### Finding the pressure at which SrS (rock salt) reaches a target change in volume per atom

For SrS (rock salt), the pressure is varied until the change in volume per atom comes to -3.55 %, within 0.20 %. The calculations use PBEsol in VASP. The choice of setting is restricted to 1, 2, 3 and 4 GPa.

Starting at 4 GPa gives -6.31 %. Too low at the extreme setting, so the next run moves inward. At 3 GPa the result is -4.92 %. From the last two runs, a linear estimate gives roughly 2.0 GPa. The closest setting that can be used is 2 GPa. It yields -3.42 %. This matches the target within tolerance. Three runs in total.